**Screening films with (100) faces by ionisation energy**

Of 12 films with (100) faces, one is sought whose ionisation energy is 6.30 eV, within 0.20 eV. Runs use PBE0@PBE in GPAW 26.7.0, one candidate after another. The structures used here were relaxed in advance at the r2SCAN level.

Earlier calculations give the band gap of each candidate, as listed below.

| candidate | crystal structure | film | band gap (eV) |
|---|---|---|---|
| B3Sb2As(100) | Imm2 | 7.2 Å | 1.742 |
| MgSb2O6(100) | P4_2/mnm | 4.7 Å | 4.215 |
| Al2GaInN4(100) | I-4 | 11.3 Å | 2.093 |
| BPS4(100) | I-4 | 13.2 Å | 3.859 |
| K2Zn6O7(100) | P4_2/mnm | 10.8 Å | 3.514 |
| SiO2(100) | C222_1 | 13.0 Å | 4.747 |
| Ag3PS4(100) | Pmn2_1 | 3.8 Å | 3.483 |
| CaSO4(100) | Cmcm | 10.5 Å | 8.239 |
| Si2Sn(100) | I-4m2 | 4.1 Å, H-capped | 2.780 |
| CsCSN(100) | Pnma | 7.9 Å | 5.761 |
| Pb2SeS(100) | Pmn2_1 | 4.3 Å | 2.938 |
| GeO2(100) | rutile | 4.4 Å | 5.200 |

Among films with (100) faces, a larger band gap has mostly gone with a higher ionisation energy in earlier results. The search uses this as a guide, within films with (100) faces.

First candidate: K2Zn6O7(100). It gives 6.84 eV. That is too high, so next comes a crystal with a smaller band gap: Pb2SeS(100), at 2.938 eV. It gives 5.61 eV. A straight line through the two latest results meets the target at a band gap of about 3.261 eV. Ag3PS4(100) (3.483 eV) is the nearest still untried, and it gives 6.41 eV. Having found the crystal that meets the target, the search stops after three runs.